Target volume per atom for Al3AsP2 (P3m1): search over the strain along [1-100] under uniaxial stress

Calculations with PET-OMAD-S in UPET are used to find at which strain along [1-100] under uniaxial stress the volume per atom of Al3AsP2 (P3m1) comes to 21.101 Å³, within 0.010 Å³. Runs are possible only at -1.5, -0.75, 0, +0.75 and +1.5 %.

A first calculation at 0 % yields 21.247 Å³. The last result is too high, and stretching a crystal usually gives it more volume. The next setting is -1.5 %. It yields 21.102 Å³. The result meets the target of 21.101 Å³ within the tolerance. The search ends after two runs.